Using UPET with PET-OMat-S+D3(BJ), candidates from 16 crystals that contain mercury are calculated one by one until the volume per atom matches 12.65 Å³ within 0.50 Å³. For every candidate, the mean atomic mass is already available:

\begin{tabular}{lrr}
\hline
candidate & structure & mean atomic mass (u) \\
\hline
Zn3HgSeS3 & P3m1 & 71.5 \\
Cd4HgTe2Se3 & Cm & 114.2 \\
HgS & P3\_221 & 116.3 \\
Zn2HgTe3 & P3m1 & 119.0 \\
CdHgAsBr & R3m & 117.0 \\
Zn7HgTe8 & Pm & 104.9 \\
Zn2HgTe2Se & I-4m2 & 110.9 \\
Hg4TeSeS2 & P3m1 & 134.1 \\
MgHgSe2 & Pm & 95.7 \\
AlAgHg2Te4 & I-42m & 130.8 \\
ZnHgF4 & I4\_1/amd & 57.0 \\
Cd3HgTe3Se & Cm & 124.9 \\
Mg3HgTe2S2 & P3m1 & 74.1 \\
Hg2SeS & P2\_1/m & 128.1 \\
Hg4Te2SeS & P-42m & 146.1 \\
Cd2Hg2Te3Se & Cm & 136.0 \\
\hline
\end{tabular}

Among crystals that contain mercury, earlier results show that a higher mean atomic mass mostly goes with a larger volume per atom. We use this to choose the next candidate. We start with Zn2HgTe3. Its volume per atom comes out as 30.41 Å³. Since the result is too high, we pick a crystal with a lower mean atomic mass, namely ZnHgF4 (57.0 u), and get 12.71 Å³. Here the search ends, since this is the crystal we wanted.